**Candidate search for a specified work function among films with (100) faces**

Calculations with vdW-DF-C09 in SIESTA were run on one candidate at a time to find which of 14 films with (100) faces had a work function of 4.623 eV, within 0.100 eV. Values of mean nearest-neighbour distance for each candidate, taken from earlier calculations, were as follows.

| candidate | crystal structure | film | mean nearest-neighbour distance (Å) |
|---|---|---|---|
| RuO2(100) | rutile | 4.5 Å | 1.90 |
| GaSb(100) | – | 14 Å, Sb at the surface | 2.83 |
| Ni2Cu5(100) | C2/m | 8.2 Å | 2.45 |
| BaNi2P2(100) | I4/mmm | 7.9 Å | 2.41 |
| V5S2O8(100) | – | 11 Å, S at the surface | 1.90 |
| La3Al2Ga3Sn(100) | – | 13 Å, Sn at the surface | 2.86 |
| VO2(100) | – | 11 Å, O at the surface | 1.85 |
| Ga5Bi2Sb3(100) | – | 14 Å, Bi at the surface | 2.85 |
| V5Se2O8(100) | – | 11 Å, Se at the surface | 1.92 |
| ZrMoTe8(100) | P422 | 19.4 Å | 2.88 |
| LaAlGa(100) | – | 13 Å, Al at the surface | 2.84 |
| La3ZnAl2Ga3(100) | – | 13 Å, Zn at the surface | 2.83 |
| Ni2Pt(100) | Immm | 6.7 Å | 2.47 |
| La3Al2Ga3In(100) | – | 13 Å, In at the surface | 2.86 |

The choice was guided by earlier results for films with (100) faces: in most of them, a larger mean nearest-neighbour distance came with a smaller work function.

The first candidate was Ni2Pt(100), with a work function of 4.458 eV. The value was too low. The search moved to a smaller mean nearest-neighbour distance with Ni2Cu5(100) (2.45 Å), which gave 4.571 eV. Ni2Cu5(100) met the target with 4.571 eV, after two runs.